Among 14 crystals that contain silicon, we search for one with a bulk modulus of 143 GPa within 6 GPa. Candidates are computed one by one using PBEsol in the unnamed plane-wave code. For each candidate, the volume per atom from earlier calculations is shown below.

```
candidate              volume per atom (Å³)
HfTiSi (P-62m)                        16.77
VW2Si6 (Fmmm)                         13.11
Si7GeC8 (P3m1)                        10.52
ZnCu2SiSe2S2 (C2)                     19.05
VMoSi4 (C2/m)                         12.90
Sr3TaAl3Si2O14 (P321)                 12.67
HfNiSi (half-Heusler)                 15.66
ZnSi2SnO7 (C2)                        11.32
ZrSiS (P4/nmm)                        16.56
Mg3ZnSi2 (Pn-3m)                      19.91
HfSi2 (Fddd)                          15.72
Y2Sc2Si3 (P-6m2)                      24.58
GaAuSiSe4 (I-4)                       24.16
PdSi (NiAs type)                      15.37
```

For crystals that contain silicon, earlier results show that a larger volume per atom mostly goes with a lower bulk modulus. This trend guides the choice of the next candidate.

We begin with VW2Si6, obtaining 216 GPa. A larger volume per atom is needed, and ZnCu2SiSe2S2 (19.05 Å³) is calculated next, returning 82 GPa. Following a straight line through the last two results points to a volume per atom of roughly 16.35 Å³. The nearest candidate, ZrSiS with 16.56 Å³, gives 141 GPa. This crystal is the one sought, and the search ends after three runs.